Which share of Hg replaced by Mg yields the wanted lattice parameter c in CdHg3Te3S (Pmm2)

At what share of Hg replaced by Mg does the lattice parameter c of CdHg3Te3S (Pmm2) reach 6.40 Å, within 0.01 Å? Calculations with MACE-MPA-0 in MACE answer this. The choice of setting is limited to 0, 33.3, 66.7 and 100 %.

Start at 100 %. This gives 6.31 Å.

The value from the first run is too low. That run used an extreme setting, so every remaining setting lies on one side. We try 66.7 % next and get 6.32 Å.

The step helped but fell short. Continuing to 33.3 % gives 6.40 Å.

The target is 6.40 Å, and this result lies within the tolerance. We stop here.